### Screening films with (100) faces for a target ionisation energy

Our goal is a crystal with an ionisation energy of 8.7 eV, within 0.1 eV, among 10 films with (100) faces. With PBE0@PBE in GPAW, we calculate one candidate at a time until we find one. The structures entering these calculations come from an earlier relaxation with PBEsol.

From earlier calculations we know the band gap of each candidate, and these values are collected in the table that follows.

```
candidate          crystal structure                     film  band gap (eV)
GaPO4(100)                       I-4                    4.9 Å          5.689
AlIn4As3P2(100)                   C2                   18.7 Å          2.106
RbC2N3(100)                        –    9 Å, N at the surface          6.399
Si2Ge2AsN3O2(100)                  –  10 Å, As at the surface          3.058
SrCaO4(100)                     I422                    7.3 Å          4.648
Li3Al2GaO6(100)                 C2/m                   13.0 Å          4.906
AgBiSCl2(100)                   Cmcm                    4.0 Å          3.933
Sr2MgB2O6(100)                  C2/m                   11.8 Å          5.583
HfO2(100)                   I4_1/amd                    4.0 Å          6.709
In2TeS(100)                   Pmn2_1                    8.4 Å          2.084
```

Among films with (100) faces, earlier results show that the ionisation energy is mostly higher when the band gap is larger, which gives us a sensible order in which to test the candidates.

We start with AgBiSCl2(100), whose ionisation energy comes out as 7.5 eV. Since we are below the target, the next candidate should have a larger band gap. We choose Li3Al2GaO6(100), whose band gap is 4.906 eV, and get 6.7 eV. Against our expectation, the result for Li3Al2GaO6(100) moved away from the target, a reminder that the band gap is only a rough guide. The search continues. Because the value is below the target, we look for a larger band gap and take RbC2N3(100) (6.399 eV). Its result is 7.4 eV. Because the value is below the target, we look for a larger band gap and take HfO2(100) (6.709 eV). Its result is 8.7 eV. With this result the search is over, because this crystal is the one being sought.